For WO2 (P4_2/mnm), I look for the thickness of a film with (110) faces that brings the density of states near the Fermi level to 0.354 states/eV per atom, with a tolerance of 0.007 states/eV per atom. Each run is an r2SCAN calculation in the unnamed code. The settings at which I am able to carry out runs are 3.5, 7, 10.5 and 14 Å.

The first run, at 7 Å, gives 0.383 states/eV per atom.

Since the result lies above the target and one run says nothing about the direction, I add a run at 3.5 Å, which gives 0.509 states/eV per atom.

The direction was wrong. On the other side, at 10.5 Å, the value is 0.353 states/eV per atom.

The result is close enough to the target, so I end the search after three runs.